## Pressure needed to reach a target lattice parameter a in ZnTe (zinc blende)

For ZnTe (zinc blende), the question is which pressure gives a lattice parameter a of 5.960 Å, within 0.008 Å. Calculations with MS2, run in GPAW 26.7.0, are used to answer it. The data set covers the settings 0, 1.5, 3 and 4.5 GPa and no others.

A first calculation at 0 GPa yields 6.062 Å. The value so far is too high. Since pressure usually shortens the lattice parameters, the next setting to try is 1.5 GPa, which gives 6.006 Å. A straight line through the last two runs reaches the target at about 2.7 GPa. The nearest available setting is 3 GPa, which gives 5.956 Å. Since this lies within the tolerance, the search is finished.